The task in this exercise is to find the biaxial strain in the (001) plane that brings the minimum direct gap of AlIn3As2P2 (Pmm2) to 0.402 eV, to within 0.004 eV, using PBE as implemented in VASP 6.6.1. Calculations are available only at the following settings: -3, -1.5, 0, +1.5 and +3 %.

A first calculation at 0 % returns 0.369 eV. One run cannot show whether to increase or decrease the setting, and the value is too low. At −1.5 % we obtain 0.391 eV. The last step helped but did not go far enough. At −3 % the result is 0.402 eV. With this result inside the tolerance, the search ends after three runs.